One by one, 12 crystals that contain zirconium are calculated with PET-OMat-S+D3(BJ) in UPET, with the goal of finding a mean nearest-neighbour distance of 2.5555 Å within 0.0300 Å. The following table gives the mean atomic mass, already available for all candidates.

| candidate | mean atomic mass (u) |
|---|---|
| ZrP2H2O6 (P-3m1) | 23 |
| ZrHf3O8 (C222) | 63 |
| ZrHf2S6 (R-3) | 71 |
| ZrHfVS6 (P3m1) | 57 |
| Zr3HfSe8 (Pmm2) | 90 |
| Cs4ZrHfI8Br4 (C2/m) | 119 |
| Y2Zr2O7 (Fd-3m) | 43 |
| Zr2Hf2SeS7 (Cm) | 70 |
| ZrHfSe4 (P2_1/m) | 98 |
| ZrHf2Se6 (P-31m) | 102 |
| Zr2HfGeO8 (Amm2) | 47 |
| Li8ZrO6 (R-3) | 16 |

Earlier results give a useful pointer here: among crystals that contain zirconium, those with a higher mean atomic mass tend, in most cases, to have a larger mean nearest-neighbour distance as well. We begin with Zr3HfSe8, for which the calculation gives 2.5917 Å. This is too high, so a crystal with a lower mean atomic mass is chosen next: ZrHf2S6, with a mean atomic mass of 71 u. It gives 2.5391 Å. This crystal is therefore the one being looked for, and the search stops.